Finding a crystal with a given volume per atom among crystals that contain barium

The question was which of 12 crystals that contain barium has a volume per atom of 15.6 Å³, within 0.7 Å³. The volume per atom was calculated with PET-OMAD-S in UPET, for one candidate at a time.

The mean atomic mass is already known for every candidate and is listed below:

```
candidate   structure  mean atomic mass (u)
BaW2O6          P-31m                  66.8
BaSr3Br2N2         Pm                  73.5
BaSrCa8          P4/m                  54.6
BaZr3Pb2O9       Amm2                  64.6
Ba2ZrHfO6       Fm-3m                  64.0
BaSrTi2O6         R3m                  41.7
BaPb2As2        P-3m1                 140.3
BaZr2PbO6        I4mm                  62.3
Ba3Mo2O7       I4/mmm                  59.7
BaPb3            R-3m                 189.7
BaSrHg10       P6/mmm                 185.9
BaMg2SbAs        C2/m                  76.5
```

The candidates were chosen with the help of earlier results for crystals that contain barium, in which a higher mean atomic mass mostly goes together with a larger volume per atom.

The search was started with BaPb2As2, which gave 31.6 Å³. To bring the result down, Ba3Mo2O7 was taken next, as its mean atomic mass of 59.7 u is lower. It gave 14.3 Å³. By a linear estimate through the last two results, the target lies at a mean atomic mass of about 65.8 u. Among the remaining candidates, BaW2O6 is closest, at 66.8 u, and gave 15.2 Å³. The tolerance is met, so this is the crystal that was being looked for.